Which biaxial strain in the (0001) plane gives MnZnSeS (P3m1) an in-plane stress of 0.6 GPa, to within 0.1 GPa? We find out by calculating with MACE-MPA-0 in MACE 0.3.16. The settings we can actually compute are -1.6, -0.8, +0.8 and +1.6 %, and that is the full list.

At +1.6 %, our first calculation gives 1.2 GPa. Right now we are too high. Here the physics helps: more stretching needs more tensile stress. That points us to +0.8 %, which gives 0.6 GPa. This one lands close enough to 0.6 GPa, inside the tolerance, and the search ends.